## Screening crystals that contain manganese by mean nearest-neighbour distance

Among 11 crystals that contain manganese, we look for a mean nearest-neighbour distance of 1.972 Å, within 0.030 Å. Calculations with SevenNet-0 in SevenNet test the candidates one after another. Each candidate comes with a known mean atomic mass:

```
candidate	mean atomic mass (u)
Mn4N (Pm-3m)	46.8
ZrHfMn (Imma)	108.2
LiMnPO4 (Pnma)	22.4
CsMnH3 (cubic perovskite)	38.2
LaMnCoSi2 (I-4m2)	61.8
MnCoSn (P6_3/mmc)	77.5
MnAlInCu (P4mm)	65.1
Mn6GeSnC2 (P4/mmm)	54.5
Mn3Al (P6_3/mmc)	47.9
MnP (NiAs type)	43.0
NbMnAlCo (F-43m)	58.4
```

Among crystals that contain manganese, a higher mean atomic mass mostly goes with a larger mean nearest-neighbour distance. Earlier results show this. We use it to pick the next candidate.

First up: Mn3Al, with a mean nearest-neighbour distance of 2.495 Å.

That is too high. So a crystal with a lower mean atomic mass comes next: LiMnPO4, whose mean atomic mass is 22.4 u. It gives 1.724 Å.

By a straight line through the last two points, the target needs a mean atomic mass near 30.6 u. CsMnH3 is closest, at 38.2 u, and gives 2.212 Å.

The search ends here without a match. From the results so far and the rule behind the search, the wanted crystal should have a mean atomic mass between 22.4 u and 38.2 u. None of the untried candidates falls in that range. The closest result came from CsMnH3, at 2.212 Å.